### Adjusting strain along [001] under uniaxial stress to reach a target volume per atom in Si4Ge5Sn (I-4)

For Si4Ge5Sn (I-4), the strain along [001] under uniaxial stress is varied until the volume per atom comes to 23.92 Å³ within 0.01 Å³, with each run calculated by GFN1-xTB in tblite 0.8.0. For now, the runs are limited to the settings -1, -0.5, 0, +0.5 and +1 %.

A first run at 0 % comes out at 23.85 Å³. The value so far is too low. Because stretching a crystal usually gives it more volume, the next run uses +0.5 %, which gives 23.88 Å³. The linear estimate through the last two points is about +1.17 %. At +1 %, the nearest setting available, the result is 23.92 Å³. With this result inside the tolerance, no further runs are needed.

The table below lists every run described above, in the order in which it was made.

| strain (%) | volume per atom (Å³) |
|---|---|
| 0 | 23.85 |
| 0.5 | 23.88 |
| 1 | 23.92 |